## Matching a desired density within crystals that contain gold

The question is which of 11 crystals that contain gold has a density of 12.816 g/cm³, within 0.200 g/cm³. Candidates were calculated one after another with PBEsol using VASP 6.6.1.

Each candidate's mean atomic mass, known beforehand, is shown below.

| candidate | structure | mean atomic mass (u) |
|---|---|---|
| EuAu3 | Fm-3m | 185.72 |
| Cs4Au7Sn2 | R-3m | 165.22 |
| MgGaAu | P-62m | 97.00 |
| CuAuIBr | Pmm2 | 116.83 |
| AuPtSn8 | C222 | 134.17 |
| InNi2AuSb | P3m1 | 110.19 |
| Ag3Au3Sb2 | P-6m2 | 144.75 |
| InAu2 | I4/mcm | 169.59 |
| In2Ag2Au3Bi3 | C2/m | 166.32 |
| InAu4Ge | R3 | 162.55 |
| Zr2Hf2CuAu | C2/m | 133.32 |

The selection was guided by earlier results for crystals that contain gold, in which a higher mean atomic mass is mostly accompanied by a higher density. First, InAu4Ge was calculated, yielding a density of 14.614 g/cm³. As the value exceeded the target, AuPtSn8, whose mean atomic mass is lower at 134.17 u, was calculated next and gave 9.216 g/cm³. By a linear estimate from the two latest results, the target corresponds to a mean atomic mass of about 153.10 u. The closest remaining candidate, Ag3Au3Sb2 at 144.75 u, yielded 12.830 g/cm³. The search was accordingly concluded, this crystal being the one that was looked for.